## Which of the crystals that contain potassium has the band gap we are after?

In this example we search 15 crystals that contain potassium for one with a band gap of 4.452 eV, within 0.200 eV. Each candidate's band gap is calculated in turn with HSE06@PBE in GPAW. These calculations start from crystal structures that had been relaxed with another method, namely PBEsol.

The following table gives the mean atomic mass of each candidate. These values are already known.

```json
[
  {"candidate": "KSrCO3F (P-6m2)", "mean atomic mass (u)": 29},
  {"candidate": "KLiSe (P4/nmm)", "mean atomic mass (u)": 42},
  {"candidate": "KPbBr3 (Amm2)", "mean atomic mass (u)": 97},
  {"candidate": "K5AgS3 (P-62m)", "mean atomic mass (u)": 44},
  {"candidate": "K2InAgCl6 (Fm-3m)", "mean atomic mass (u)": 51},
  {"candidate": "KAg2SbTe4 (I-42m)", "mean atomic mass (u)": 111},
  {"candidate": "K2Ag2TeSe (P4mm)", "mean atomic mass (u)": 83},
  {"candidate": "K2ZnCdF6 (P4/mmm)", "mean atomic mass (u)": 37},
  {"candidate": "KI (CsCl type)", "mean atomic mass (u)": 83},
  {"candidate": "K8SiSn3O12 (Pm)", "mean atomic mass (u)": 37},
  {"candidate": "KBa2Na3Sn2O8 (P1)", "mean atomic mass (u)": 47},
  {"candidate": "K3LiI4 (Pm-3m)", "mean atomic mass (u)": 79},
  {"candidate": "KCl (CsCl type)", "mean atomic mass (u)": 37},
  {"candidate": "K2Be2SbAs (P-6m2)", "mean atomic mass (u)": 49},
  {"candidate": "K2PtI6 (P4/mnc)", "mean atomic mass (u)": 115}
]
```

Among crystals that contain potassium, a higher mean atomic mass has mostly gone with a smaller band gap in earlier results, and this helps us decide what to try next.

First, KCl: the calculation gives 6.492 eV.

That is too high, so we pick a crystal with a higher mean atomic mass: K3LiI4, whose mean atomic mass is 79 u. It gives 4.328 eV.

This is within the tolerance, so this crystal is the one we were looking for.